Here we look for a crystal with a density of 3.717 g/cm³, within 0.100 g/cm³, among 10 crystals that contain selenium. One candidate at a time is calculated with MACE-MPA-0 using MACE. The following table shows the mean atomic mass of each candidate, known in advance.

<table>
<tr><th>candidate</th><th>structure</th><th>mean atomic mass (u)</th></tr>
<tr><td>KNaPt4Se3S3</td><td>Cm</td><td>98</td></tr>
<tr><td>Cd6SeS5</td><td>P-3m1</td><td>76</td></tr>
<tr><td>TbSe</td><td>rock salt</td><td>119</td></tr>
<tr><td>Mg6ZnSnSe8</td><td>C2/m</td><td>60</td></tr>
<tr><td>Ag2Se</td><td>Cmce</td><td>98</td></tr>
<tr><td>Ge2SnSe3</td><td>P4/mmm</td><td>83</td></tr>
<tr><td>CdSe</td><td>NiAs type</td><td>96</td></tr>
<tr><td>AgSe3</td><td>Im-3m</td><td>86</td></tr>
<tr><td>RuSnSe4</td><td>Cmmm</td><td>89</td></tr>
<tr><td>Al2Se3</td><td>Cc</td><td>58</td></tr>
</table>

Since earlier results for crystals that contain selenium show that a higher mean atomic mass mostly comes with a higher density, the mean atomic mass gives us a hint about where to look.

1. The first candidate is CdSe, and its density comes out as 6.648 g/cm³.
2. That is too high, so next is a crystal with a lower mean atomic mass: Al2Se3, at 58 u. It gives 3.738 g/cm³.

This crystal matches the target, which ends the search after two runs.